# Finding the pressure that gives ZnO (wurtzite) a chosen volume per atom

The aim is to find the pressure at which ZnO (wurtzite) has a volume per atom of 11.5 Å³, within 0.1 Å³. The runs were made with PBEsol in Quantum ESPRESSO 7.5. The choice is limited to 0, 4, 8 and 12 GPa, since these are the only settings at which runs can be made.

A first run is made at 0 GPa. It gives 11.8 Å³.

Here the value is too high, and pressure lowers the volume per atom. This points to 4 GPa as the next setting, which yields 11.5 Å³.

This is close enough to the target to fall within the tolerance, and the search finishes with two runs.